**Searching crystals that contain sulfur for a chosen volume per atom**

The task: find, among 13 crystals that contain sulfur, a crystal whose volume per atom equals 23.769 Å³ to within 0.300 Å³. HISS calculations in the unnamed code handle one candidate at a time. The mean atomic mass is known beforehand for every candidate, as the table shows.

```
candidate     structure  mean atomic mass (u)
Pb2TeS             Pmmm                 143.5
ZnS              P6_3mc                  48.7
Al2Cu2SeS3           C2                  44.5
BaS3            P-42_1m                  58.4
TiS2             rutile                  37.3
Cu2HgSiSe2S2       Fmm2                  72.2
CdAu2PbTeS3          Cm                 117.2
Li2Al2SeS3           C2                  30.4
BaNiS3         P6_3/mmc                  58.4
AlWS4              Cmmm                  56.5
ZnAg2SnS4           I-4                  66.0
SnS                Pnma                  75.4
TiS2           P4_2/mnm                  37.3
```

Earlier results on crystals that contain sulfur guide the search. In that group, crystals whose mean atomic mass is higher mostly have a larger volume per atom.

1. AlWS4 comes first. Its volume per atom is 18.769 Å³.
2. Since the value is too low, we choose SnS, with a higher mean atomic mass of 75.4 u, and obtain 25.255 Å³.
3. Fitting a straight line to the last two results places the target at a mean atomic mass of about 71.1 u. Cu2HgSiSe2S2, at 72.2 u, is the closest of those left, and its result is 20.873 Å³.

To meet the target of 23.769 Å³, the wanted crystal should have a mean atomic mass between 72.2 u and 75.4 u, as the rule and the results so far indicate. No candidate that remains untried lies there. The search ends with SnS nearest, at 25.255 Å³.